# Matching a set density of states near the Fermi level within a group of crystals that contain tantalum

Calculations with r2SCAN in VASP 6.6.1 search 13 crystals that contain tantalum for a density of states near the Fermi level of 0.42 states/eV per atom, within 0.03 states/eV per atom. One candidate is calculated at a time. All structures were first relaxed with PBE. The values were then calculated on these structures.

The table lists the candidates with their known mean atomic mass.

```
candidate           mean atomic mass (u)
TaNb2W2 (I4/mmm)                  146.89
HfTa2O6 (P-3m1)                    70.71
Ta2S5 (I4/mmm)                     74.60
Ta4B3 (R3m)                       108.03
TiTaGe2 (R-3m)                     93.52
TaNbAsP (Imm2)                     94.94
HfTaCN (P3m1)                      96.36
Ta3VCrC5 (R3m)                     70.58
ZrHfTaNb2N5 (Imm2)                 70.65
TaNb3N4 (P3m1)                     64.46
TiTaMo2 (P4/mmm)                  105.18
TaCo3Ni3Mo (Pm)                    78.72
Ta3NbRu4 (I4/mmm)                 130.00
```

Among crystals that contain tantalum, a higher mean atomic mass mostly goes with a higher density of states near the Fermi level, according to earlier results. The search made use of this.

The first calculation, for Ta3VCrC5, gives 0.32 states/eV per atom.

This lies below the target. A higher mean atomic mass is needed. TaCo3Ni3Mo has 78.72 u and gives 0.70 states/eV per atom.

A straight line through the last two results puts the target at a mean atomic mass of about 72.72 u. Of the remaining candidates, Ta2S5 comes nearest, with 74.60 u. It gives 0.41 states/eV per atom.

This crystal is the one sought. The search needed three runs in total.